Using PET-OMAD-S in UPET, I search for the biaxial strain in the (001) plane that gives GaAlSb2 (C2/m) a density of 6.12 g/cm³, with a tolerance of 0.01 g/cm³. Runs are possible at -2, -1, 0, +1 and +2 %, and at no settings outside this list.

At 0 %, the first calculation yields 6.23 g/cm³. So far the result has been too high. Stretching a crystal usually lowers its density, which is why I chose +1 % for the next run. The result was 6.18 g/cm³. A straight line through the last two runs reaches the target at about +2.2 %. The nearest available setting is +2 %, which gives 6.12 g/cm³. With that, the target is met and no further runs are needed.